The search determines the pressure at which the band gap of AlB3N4 (Imm2) reaches 4.587 eV to within 0.040 eV, using GLLB-SC calculations in GPAW. All structures are those obtained by prior relaxation with r2SCAN+D3(BJ). The runs are restricted to 0, 1.5, 3 and 4.5 GPa.

Run one, at 0 GPa, gives 4.941 eV.

The next run uses 1.5 GPa and gives 4.697 eV. It lies on the only remaining side, because the first run, at an extreme setting, was too high.

Continuing in the same direction to 3 GPa gives 4.499 eV.

Between the neighbouring settings 1.5 GPa and 3 GPa, the result passes 4.587 eV, but neither setting comes within the tolerance. 3 GPa comes closest, with 4.499 eV. A linear estimate puts the target at about 2.3 GPa.